**Screening crystals of space group P4/mmm by Young's modulus**

The question is which of 13 crystals of space group P4/mmm has a Young's modulus of 93.1 GPa, within 10.0 GPa. I calculated the Young's modulus one candidate at a time with PBE in VASP. The table below lists the mean nearest-neighbour distance of every candidate, as known from earlier calculations.

```
candidate	mean nearest-neighbour distance (Å)
Al3NiAg2	2.6621
NaLaTi2O6	2.0978
LiPSe2	2.5983
YAlN2	2.2945
Zn2AlNi3	2.5000
Ca2NbAlO6	2.0530
Na6IBrO2	2.5197
Al2NiRh	2.5391
Lu2PN	2.5924
RbKIBr	3.5434
K2ClF	3.0087
WSiGe	2.6479
LiInSe	2.6889
```

In earlier results for crystals of space group P4/mmm, the ones with a larger mean nearest-neighbour distance mostly had a lower Young's modulus, which is what I used here. The first candidate is Al3NiAg2, and its Young's modulus comes out as 80.3 GPa. The value is too low, so LiPSe2 is tried next for its smaller mean nearest-neighbour distance of 2.5983 Å. It gives 90.0 GPa. This is the one, and the search ends here.